## Which of the crystals that contain titanium has the wanted mean nearest-neighbour distance

Which of 12 crystals that contain titanium has a mean nearest-neighbour distance of 2.0898 Å, within 0.0300 Å? We calculate the mean nearest-neighbour distance for one candidate at a time, using MACE-MPA-0 in MACE.

The mean atomic mass is already known for every candidate. It is listed below.

| candidate | structure | mean atomic mass (u) |
|---|---|---|
| Ti3SnPb2O9 | P4/mmm | 54.71 |
| HfTiVN3 | I4mm | 53.22 |
| TiTaNb2O8 | Pm | 45.22 |
| TiVO4 | Pnc2 | 27.13 |
| Ti3Au | Pm-3n | 85.14 |
| Ti2Ni2SiGe | P2_1/m | 52.31 |
| Ti3Pd | Cu3Au type | 62.51 |
| Sr2TiPbO6 | Fm-3m | 52.63 |
| LuYTi2O6 | P4/mmm | 45.56 |
| YTiO3 | P6_3/mmc | 36.95 |
| Ti2CuAuSi4 | P-4m2 | 58.57 |
| Ti2NiSi2Ge | C2 | 47.20 |

Among crystals that contain titanium, a higher mean atomic mass has mostly gone with a larger mean nearest-neighbour distance in earlier results. This helps us decide which candidate to try.

Our first calculation is for YTiO3. The mean nearest-neighbour distance is 2.0525 Å. That is too low, so next we pick a crystal with a higher mean atomic mass: TiTaNb2O8, at 45.22 u. It gives 1.9881 Å. For TiTaNb2O8 the value went the wrong way, although the rule of thumb said otherwise. The mean atomic mass alone does not decide the outcome, and we continue. We are below the target, so the next crystal should have a higher mean atomic mass. Ti2Ni2SiGe fits, with 52.31 u, and gives 2.4247 Å. A linear estimate from the last two results points to a mean atomic mass of about 46.87 u. Among the remaining crystals, Ti2NiSi2Ge is closest at 47.20 u, and it yields 2.5480 Å. This is a setback. Ti2NiSi2Ge lands further from the target, contrary to the rule of thumb, which shows that the mean atomic mass is not the only factor. We keep searching. We are above the target, so the next crystal should have a lower mean atomic mass. LuYTi2O6 fits, with 45.56 u, and gives 2.0918 Å. We are now within the tolerance, so this is the crystal the search was meant to find.